# Adjusting the share of Te replaced by Se to set the lattice parameter a of Te (P3_121)

This section describes a search: at which share of Te replaced by Se does the lattice parameter a of Te (P3_121) come to 6.829 Å, within 0.030 Å? The calculations were done with LDA, using the unnamed code. Keep in mind that calculations can be run only at 0, 33.3, 66.7, 83.3 and 100 %, so the answer has to be one of these settings.

We start at 33.3 % and obtain 7.219 Å. The result lies above the target, but a single run says nothing about the direction. A second run at 83.3 % gives 6.916 Å. A straight line through the last two runs reaches the target at about 98 %. The nearest available setting is 100 %, which gives 6.827 Å. Since this is within the tolerance, we stop here.